**Tuning the elastic constant C44 of ZrB2 (P6/mmm) through the pressure**

The question here is which pressure brings the elastic constant C44 of ZrB2 (P6/mmm) to 297.64 GPa within 2.00 GPa. It is answered with PBEsol calculations in VASP. At settings other than 0, 2.5, 5, 7.5 and 10 GPa, no runs could be done.

The first run, at 0 GPa, gives 266.20 GPa.

With the first run at the limit of the range and its value too low, only the settings on the far side were left to try. 2.5 GPa came next and gave 274.05 GPa.

The last two runs give a linear estimate of about 10.0 GPa. The nearest setting to this is 10 GPa, where the result is 296.81 GPa.

This is within the tolerance, so the search ended after three runs.